Calculations with GPAW 26.7.0 at the PBEsol level are used to find the pressure at which Mo2SiGe3 (Pm) has a mean nearest-neighbour distance of 2.5142 Å ± 0.0030 Å. Calculations are available only at 0, 5, 10 and 15 GPa.

Starting value: 2.5565 Å at 0 GPa. The current value is too high. Since pressure usually brings the atoms closer together, the next setting is 5 GPa, which gives 2.5346 Å.

From the last two points, a straight line predicts the target at about 9.7 GPa. Running at 10 GPa, the nearest available value, gives 2.5149 Å. This is within the tolerance, and the search ends.